The task is to find the biaxial strain in the (110) plane that brings the density of SrCaCu2O4 (P4/mmm) to 5.453 g/cm³ within 0.020 g/cm³. I use PBEsol in VASP for each run. Runs are only possible at -3, -2, -1 and 0 %.

The first run, at 0 %, gives 5.400 g/cm³. The result is too low. I know that stretching a crystal usually lowers its density, so the next setting is -2 %. It gives 5.569 g/cm³. A straight line through the last two runs reaches the target at about -0.6 %. The nearest available setting is -1 %, which gives 5.484 g/cm³. The results for -1 % and 0 % lie on either side of the target of 5.453 g/cm³, and there is no setting between them. Neither is within the tolerance. The closer one is -1 %, with 5.484 g/cm³. By linear interpolation the target corresponds to about -0.6 %.

For reference, here are all the runs described above, in the order they were carried out.

<table>
<tr><th>strain (%)</th><th>density (g/cm³)</th></tr>
<tr><td>0</td><td>5.400</td></tr>
<tr><td>-2</td><td>5.569</td></tr>
<tr><td>-1</td><td>5.484</td></tr>
</table>